For Cu2AgSn (P-6m2), we ask which biaxial strain in the (0001) plane gives a volume per atom of 17.67 Å³, with a tolerance of 0.03 Å³, and answer it with r2SCAN runs in GPAW 26.7.0. Runs can be performed at -1.6, -0.8, 0, +0.8 and +1.6 %, but not at any intermediate setting.

Starting at 0 %, we obtain 17.83 Å³. So far the value is too high. We know that stretching a crystal usually gives it more volume, so the search continues with -1.6 % and obtains 17.51 Å³. By a linear estimate the target lies near -0.80 %. The nearest setting we can use is -0.8 %, which gives 17.66 Å³. That result meets the target of 17.67 Å³ within the tolerance, and we stop after three runs.